Calculations with LDA in GPAW 26.7.0 are used to find the biaxial strain in the (110) plane at which Fe (bcc) has a volume per atom of 10.54 Å³, within 0.03 Å³. Calculations can be carried out at 0, +1, +2 and +3 % and at no other settings.

A value of 10.48 Å³ results from the initial run at 0 %.

The value obtained so far is too low. Since stretching a crystal usually gives it more volume, +1 % was run next, and 10.61 Å³ was obtained. Neither 0 % nor +1 % gives a result within the tolerance, although the target of 10.54 Å³ lies between them and no setting exists between the two. The best of them is 0 %, at 10.48 Å³. A straight line between their results meets 10.54 Å³ at about +0.5 %.